## Films that contain scandium: which one has the wanted surface energy

Which of 9 films that contain scandium has a surface energy of 2.51 J/m², within 0.08 J/m²? Candidates are calculated one at a time with PET-OMAD-S using UPET 0.3.1.

The table below lists the mean nearest-neighbour distance of each candidate. These values come from earlier calculations.

\begin{tabular}{lrrr}
\hline
candidate & crystal structure & film & mean nearest-neighbour distance (Å) \\
\hline
ScTaGa2Si2(100) & C2 & 4.5 Å & 2.5747 \\
ScTiCN(11-20) & R3m & 7.8 Å & 2.0613 \\
Sc4AlN5(100) & C2/m & 9.0 Å & 2.0422 \\
ScAlInN3(11-20) & P3m1 & 4.7 Å & 2.0830 \\
ScVB2(100) & Pmn2\_1 & 7.6 Å & 1.9978 \\
Y2ScAlN4(11-20) & R3m & 8.2 Å & 2.1309 \\
YSc3InN5(010) & Imm2 & 4.6 Å & 2.1755 \\
ScGaN2(11-20) & R-3m & 7.7 Å & 2.0611 \\
ScTaC2(11-20) & R-3m & 6.3 Å & 2.0850 \\
\hline
\end{tabular}

Candidates are chosen with one trend in mind. In earlier results for films that contain scandium, those with a larger mean nearest-neighbour distance mostly show a lower surface energy.

First, Sc4AlN5(100) is calculated. It gives 3.42 J/m².

The value exceeds the target. The search moves to a larger mean nearest-neighbour distance. YSc3InN5(010) has 2.1755 Å and gives 1.07 J/m².

A straight line through the last two results puts the target at a mean nearest-neighbour distance of about 2.0938 Å. Of the crystals left, ScTaC2(11-20) comes nearest, with 2.0850 Å. It gives 3.22 J/m².

From a straight line through the last two results, the mean nearest-neighbour distance should be about 2.1149 Å. Y2ScAlN4(11-20), with 2.1309 Å, is the nearest one left. It gives 2.14 J/m².

The search stops with no crystal found. To fit, a crystal would need a mean nearest-neighbour distance of at least 2.0850 Å and at most 2.1309 Å. This follows from the results of four runs and from the rule used to pick candidates. No remaining candidate has such a mean nearest-neighbour distance. The nearest value came from Y2ScAlN4(11-20), which has 2.14 J/m².